Search over strain along the line at right angles to a shortest lattice vector under uniaxial stress for a chosen band gap of ZrSn3S8 (single layer)

The question is which strain along the line at right angles to a shortest lattice vector under uniaxial stress brings the band gap of ZrSn3S8 (single layer) to 0.681 eV, within 0.008 eV. Each run uses LDA in VASP 6.6.1. The structures used here were relaxed with PBE in advance. Runs can be made at -1.5, -0.75, 0, +0.75 and +1.5 % and at no other settings.

Starting at 0 % gives 0.592 eV. One run cannot tell which way raises the value. A run at −1.5 % gives 0.681 eV. That is close enough to 0.681 eV, within tolerance, so no further run is made.